Using PBEsol in the unnamed plane-wave code, we calculate the formation energy of 12 crystals that contain aluminium one at a time until one reaches -2.45 eV/atom, within 0.10 eV/atom. We begin from the mean nearest-neighbour distances obtained in earlier calculations, shown for each candidate in the table that follows.

| candidate | mean nearest-neighbour distance (Å) |
|---|---|
| Al3Co2 (P-3m1) | 2.399 |
| V2Zn5Al (C222) | 2.651 |
| AlGa2Ag3O6 (C2/m) | 1.976 |
| Zn2AlAgS2O2 (Fmm2) | 2.039 |
| Ti2AlN (R3m) | 2.247 |
| Ti3Ta3Al2C4 (P-3m1) | 2.245 |
| Ba2Al3FeO8 (P3) | 1.910 |
| Al6SbAs4P (P3m1) | 2.456 |
| AlGa3SbAsP2 (Pmm2) | 2.422 |
| Al3Ga2InAs6 (P3m1) | 2.471 |
| Mg2AlInO5 (P6_3/mmc) | 1.946 |
| MnAl3 (Cu3Au type) | 2.698 |

Among crystals that contain aluminium, a larger mean nearest-neighbour distance has mostly gone together with a higher formation energy in earlier results. This trend, which we apply only within crystals that contain aluminium, guides our choice.

The search starts with MnAl3, for which the result is -0.13 eV/atom. The result is too high, so we pick Zn2AlAgS2O2, which has a smaller mean nearest-neighbour distance of 2.039 Å. Its calculation gives -1.15 eV/atom. That is too high, so the next candidate should have a smaller mean nearest-neighbour distance: Ba2Al3FeO8, with 1.910 Å, which gives -2.73 eV/atom. A linear estimate based on the last two results gives a mean nearest-neighbour distance of about 1.933 Å, and Mg2AlInO5, with 1.946 Å, is closest among the remaining candidates. Its result is -2.51 eV/atom. The search is thus finished after four runs, since this crystal is the one we set out to find.